Matching a desired electronic permittivity across crystals of space group P4/nmm

We seek, among 12 crystals of space group P4/nmm, a crystal whose electronic permittivity equals 3.59 to within 0.20, calculating the electronic permittivity of each candidate in turn with VASP using PBE+D3(BJ).

Earlier calculations provide the minimum direct gap for every candidate, as summarised below.

```
candidate  minimum direct gap (eV)
SrHCl                          4.0
LiHO                           4.4
LaIO                           3.2
ZnSe                           1.5
BiBrO                          2.4
LuIO                           3.5
YIO                            3.6
BiClO                          3.0
SbBrO                          2.0
SrHBr                          3.7
BiIO                           1.9
SrHI                           3.2
```

The choice of candidates was guided by earlier results for crystals of space group P4/nmm, in which a larger minimum direct gap is mostly accompanied by a lower electronic permittivity.

The search starts with SrHI, for which the calculation gives 4.51.

As the result exceeds the target, the search turns to a crystal with a larger minimum direct gap, namely SrHBr (3.7 eV), and obtains 3.98.

A straight line through the last two points indicates a minimum direct gap of about 4.1 eV, and SrHCl, whose minimum direct gap of 4.0 eV is the nearest among the rest, returns 3.58.

As this result meets the target within the tolerance, this crystal is the one being looked for, and the search was complete after three runs.